This section searches 13 point defects in crystals that contain phosphorus for a change in volume per atom of 0.94 %, with a tolerance of 0.08 %. The change in volume per atom of each candidate is computed in turn with the unnamed plane-wave code at the r2SCAN+D4 level.

For each candidate, the distance to the site's neighbours is already known from earlier calculations and is shown in the table.

```
candidate,crystal structure,defect,mean distance to neighbours (Å)
Ga5InP6,Cm,"As-doped, cell of 24 atoms",2.459
AlIn4As2P3,R3m,"Se-doped, cell of 30 atoms",2.719
AlGaIn2P4,Pm,12.5% Si,2.494
CdP2,Pna2_1,"Tl-doped, cell of 24 atoms",2.737
Ga6PN5,Cm,10% C,1.930
Ga3AsP2,Cm,"Se-doped, cell of 36 atoms",2.530
P2S7,P-1,"Sb-doped, cell of 36 atoms",2.496
ZnCdSi2P4,I-4,"Ga-doped, cell of 40 atoms",2.393
In3AsP2,P3m1,"Sb-doped, cell of 24 atoms",2.750
AlGa3PN3,Cm,5.56% Zn,2.110
B3PC6N2,P1,"O-doped, cell of 48 atoms",1.744
AlGaInP3,P3m1,"Mg-doped, +1% biaxial strain in the (0001) plane, cell of 24 atoms",2.489
MgSiP2,I-42d,"Sb-doped, cell of 64 atoms",2.534
```

Among point defects in crystals that contain phosphorus, a larger distance to the site's neighbours has mostly gone together with a larger change in volume per atom in earlier results, and the choice was made accordingly.

1. Se-doped AlIn4As2P3 is calculated first. Its change in volume per atom is 2.01 %.
2. The value is above the target, and Ga-doped ZnCdSi2P4, with a smaller distance to the site's neighbours of 2.393 Å, is tried next. It gives −0.03 %.
3. From the last two results, a linear estimate gives roughly 2.548 Å for the distance to the site's neighbours. The candidate left that comes nearest is Sb-doped MgSiP2 (2.534 Å). It gives 1.24 %.
4. A straight line through the last two results puts the target at a distance to the site's neighbours of about 2.501 Å. Of the candidates left, Sb-doped P2S7 comes nearest, with 2.496 Å, and it gives 1.93 %.
5. The result for Sb-doped P2S7 moved away from the target, against the rule of thumb. The distance to the site's neighbours therefore does not determine the result alone. Since the value is too high, the next candidate should have a smaller distance to the site's neighbours. As-doped Ga5InP6 (2.459 Å) is chosen and gives 0.93 %.

This crystal is therefore the one that was looked for.